Selection of a crystal with a given ionisation energy from films that contain arsenic

Among 13 films that contain arsenic, one with an ionisation energy of 4.70 eV ± 0.03 eV is to be found. PBE+D3 calculations in CP2K 2026.2 are made for one candidate at a time. The calculations were done on structures that had previously been relaxed with PBE.

From earlier calculations, the following values of band gap are available for the candidates:

\begin{tabular}{lrrr}
\hline
candidate & crystal structure & film & band gap (eV) \\
\hline
ZnSiAsP(11-20) & R3m & 3.9 Å & 0.499 \\
CuAgAs2S2(100) & Pmn2\_1 & 3.9 Å & 0.348 \\
GaAs(10-10) & wurtzite & 14.1 Å & 0.653 \\
LiGaAsI(11-20) & R3m & 6.2 Å & 0.898 \\
GaInAs2(11-20) & R3m & 4.2 Å & 1.531 \\
AlGa3Bi2As2(010) & Cm & 10.8 Å & 0.444 \\
Al4AsP3(11-20) & R3m & 3.9 Å & 2.239 \\
Ga4SbAsP2(11-20) & R3m & 10.2 Å & 0.701 \\
GaIn4As3P2(100) & Imm2 & 8.5 Å & 0.899 \\
AlAs(110) & zinc blende & 14.2 Å & 0.877 \\
Al3Ga2As2P3(11-20) & R3m & 7.9 Å & 1.282 \\
ZnAs(001) & Pbca & 11.5 Å & 0.568 \\
Al2Ga2InAs5(010) & Cm & 8.2 Å & 1.174 \\
\hline
\end{tabular}

Earlier results for films that contain arsenic show that those with a larger band gap mostly have a higher ionisation energy. This was used to guide the choice of candidates. Ga4SbAsP2(11-20) is calculated first, and its ionisation energy comes out as 4.77 eV. With the result above the target, GaAs(10-10) is calculated next, as its band gap of 0.653 eV is smaller. This yields 4.89 eV. For GaAs(10-10), the value moved away from the target, contrary to the rule of thumb. The band gap is therefore not the only factor, and the search goes on. With the result above the target, AlGa3Bi2As2(010) is calculated next, as its band gap of 0.444 eV is smaller. This yields 4.52 eV. Following a straight line through the last two results, a band gap of about 0.546 eV should fit. ZnAs(001), with 0.568 eV, is the nearest remaining and gives 4.69 eV. The target of 4.70 eV is met within the tolerance, so this crystal is the one that was looked for.